This search looked for a crystal among 14 crystals of two elements whose volume per atom was 21.35 Å³ to within 0.70 Å³. Each candidate was calculated separately with optB88-vdW in CP2K.

Values of mean atomic mass, available in advance for all candidates, are listed here.

| candidate | structure | mean atomic mass (u) |
|---|---|---|
| YCd | CsCl type | 100.66 |
| Nb2O5 | Pmmn | 37.97 |
| SiC | R-3m | 20.05 |
| TaSe2 | Pa-3 | 112.96 |
| SiO2 | Fd-3m | 20.03 |
| TiO2 | fluorite | 26.62 |
| AuF | rock salt | 107.98 |
| YZn | CsCl type | 77.14 |
| Al2Cu | I4/mcm | 39.17 |
| SnCl4 | C2/c | 52.10 |
| ScAl3 | Cu3Au type | 31.48 |
| TiB2 | P6/mmm | 23.16 |
| Zr5Se4 | I4/m | 85.78 |
| CaAl2 | cubic Laves | 31.35 |

Candidates were picked using a trend seen in earlier results for crystals of two elements, where those with a higher mean atomic mass mostly showed a larger volume per atom.

1. The search began with TiO2, whose volume per atom came out as 9.37 Å³.
2. The result was below the target, so the next candidate had a higher mean atomic mass. This was YCd (100.66 u), which gave 26.28 Å³.
3. A straight line through the last two results put the target at a mean atomic mass of about 79.07 u. Of the remaining candidates, YZn came nearest, with 77.14 u, and it gave 22.74 Å³.
4. The result was above the target, so the next candidate had a lower mean atomic mass. This was SnCl4 (52.10 u), which gave 26.86 Å³.
5. Contrary to the rule of thumb, SnCl4 moved the result away from the target. This showed that mean atomic mass alone did not decide the outcome, and the search went on. Being too high, the value called for a crystal with a lower mean atomic mass. CaAl2, at 31.35 u, was chosen and gave 21.43 Å³.

This crystal was within the tolerance of the target, and the search ended after five runs.